Screening of crystals of four elements for a given band gap

We sought the crystal among 13 crystals of four elements whose band gap is 2.17 eV, within 0.20 eV. The band gap was calculated for one candidate at a time with PBE0 in VASP. Before these calculations, the structures were relaxed with PBEsol, which is a different method. Each candidate is listed below with its known mean atomic mass.

```
candidate	mean atomic mass (u)
ZnCdSi2O6 (R3)	33.00
ScAl2GaN4 (P3m1)	28.08
ScZnGaO4 (R3m)	34.87
BaAgTeF (P4/nmm)	97.95
NaLiHgTe2 (P-4m2)	97.14
Lu3YNi4Sb4 (P-43m)	111.30
KLaHf2O6 (Amm2)	63.10
Sc2AlInN4 (P3m1)	35.97
YScGaN3 (Cm)	40.93
Al4SbAs2P (Aem2)	51.31
Mg2Pb2TeSe3 (R3m)	103.44
Ga2AgAuS4 (P222_1)	71.57
Li2HSeCl (Imma)	25.86
```

The search is guided by a trend seen in earlier results for crystals of four elements. In these, a higher mean atomic mass is mostly accompanied by a smaller band gap.

We started with NaLiHgTe2, which gave 1.80 eV.

The value was too low. The next candidate, Ga2AgAuS4, has a lower mean atomic mass of 71.57 u, and it gave 2.13 eV.

It is therefore the crystal that was looked for. The search required two runs.